Worked exercise: using PBE in VASP 6.6.1, determine the strain along [0001] under uniaxial stress for which the electronic permittivity of BaTiO3 (R3m) equals 5.688 to within 0.020. Runs are available at -2, -1, 0, +1 and +2 % only, so the answer must be sought among these settings.

The opening run is made at 0 %, and it returns 5.513. This is too low, and a single run cannot tell us which way to go, so a second run is made at +1 %. It gives 5.424.

From a linear estimate, about -2.0 % should hit the target. The closest available setting is -2 %, and its result is 5.697. The value is now close enough to 5.688, and no further runs are needed.